Crystals of three elements: looking for a suitable minimum direct gap

Among 16 crystals of three elements, the aim was to find one whose minimum direct gap is 3.118 eV, give or take 0.200 eV. Each candidate was calculated in turn with HSE06, using VASP. The structures had already been relaxed with r2SCAN before any of these calculations.

Here are the candidates with their mean atomic mass, which we already know:

| candidate | structure | mean atomic mass (u) |
|---|---|---|
| Mg2SbN3 | Cmc2_1 | 35 |
| LiNbO3 | cubic perovskite | 30 |
| TiSi3O8 | P3 | 22 |
| B3P2N | Cmc2_1 | 18 |
| Sc4InN5 | I4/m | 36 |
| Li2SiO3 | Cmc2_1 | 15 |
| Al2AsP | R3m | 40 |
| ZrSi3O8 | Immm | 25 |
| HfTiO4 | P2_12_12 | 48 |
| ScAgSe2 | P2_12_12_1 | 78 |
| ZrHf3O8 | Amm2 | 63 |
| RbZn4As3 | P4/mmm | 71 |
| Ga2BP3 | P3m1 | 41 |
| Mg6Te5Se | Cmmm | 72 |
| CaSnO3 | cubic perovskite | 41 |
| Rb2PtCl6 | Fm-3m | 64 |

Earlier results for crystals of three elements show that those with a higher mean atomic mass mostly have a smaller minimum direct gap, and I used that to guide the choice. I started with HfTiO4, which came out at 4.319 eV. Being above the target, this pointed towards a higher mean atomic mass, so I took ZrHf3O8 next, with a mean atomic mass of 63 u, and got 6.183 eV. So ZrHf3O8 broke the rule of thumb by moving away from the target, and the mean atomic mass isn't all that matters. The search carries on from here. With the result too high, I turned to Mg6Te5Se, which has a higher mean atomic mass (72 u), and obtained 1.254 eV. Going by a straight line through the last two results, the target should lie at a mean atomic mass near 69 u. I chose RbZn4As3 (71 u), the closest of those not yet tried, and got 0.721 eV. The result for RbZn4As3 moved away from the target, against the rule of thumb, so the mean atomic mass is clearly not all that counts. With the result too low, I turned to Rb2PtCl6, which has a lower mean atomic mass (64 u), and obtained 3.258 eV. So this is the crystal in question, and the search ended after five runs.